Our question concerns ZnF2 (rutile): for which biaxial strain in the plane normal to [001] is its pressure equal to −1.9 GPa, within a tolerance of 0.1 GPa? We answer it by calculation, using the unnamed plane-wave code with PBEsol. It should be kept in mind that runs are possible at +0.6, +1.2, +1.8, +2.4 and +3 % and at no other settings.

To begin with, we try +1.8 %, and the result is −1.5 GPa.
Our result is too high, and we use what is known to decide the next step. As stretching a crystal lowers the pressure in it, the appropriate setting is +3 %. With it we obtain −2.4 GPa.
A straight line through the last two results reaches the target at about +2.33 %. The nearest available setting is +2.4 %, which gives −1.9 GPa.
This lies within the tolerance, and we stop the search at this point.